### Finding the share of As replaced by P that gives ZnAlAsS (R3m) a chosen lattice parameter b

Calculations with PBEsol in GPAW are used to find the share of As replaced by P at which ZnAlAsS (R3m) has a lattice parameter b of 3.83 Å. A deviation of up to 0.01 Å is accepted. A run can be set up at 0, 33.3, 66.7 and 100 %, but not at any other setting.

Starting at 33.3 %, the calculation gives 3.89 Å. The value lies above the target. Since the direction is not yet known, a second run follows at 100 %. It gives 3.83 Å. This is within the tolerance. The search is complete.